Finding the biaxial strain in the (010) plane that gives Mn3FeP4 (Pm) a chosen volume per atom

At which biaxial strain in the (010) plane does the volume per atom of Mn3FeP4 (Pm) reach 11.37 Å³, to within 0.01 Å³? Calculations with MACE-MPA-0 in MACE answer the question. The available runs cover -0.75, 0, +0.75 and +1.5 % and nothing in between.

The first run, at 0 %, gives 11.27 Å³.

So far the result is too low, and stretching a crystal usually gives it more volume. That points the search toward +0.75 %, where the value becomes 11.37 Å³.

With the target reached within the tolerance, no further runs are needed. In total the search took two runs.